Using SevenNet-l3i5 in SevenNet, we will search for the pressure at which the density of CrB (I4_1/amd) comes to 6.44 g/cm³, allowing a deviation of 0.02 g/cm³. Before you choose, check which settings are available. The calculations exist only for 0, 5, 10 and 15 GPa.

The first calculation, at 0 GPa, gives 6.23 g/cm³.
So far the value is too low. Since pressure raises the density, the next setting should lie on the side this points to, so we try 5 GPa. It gives 6.34 g/cm³.
Next, we draw a straight line through the last two points. It meets the target near 9.5 GPa, so we run at 10 GPa, the closest setting, and get 6.44 g/cm³.
Here the result matches the target of 6.44 g/cm³ within the tolerance, and the search ends.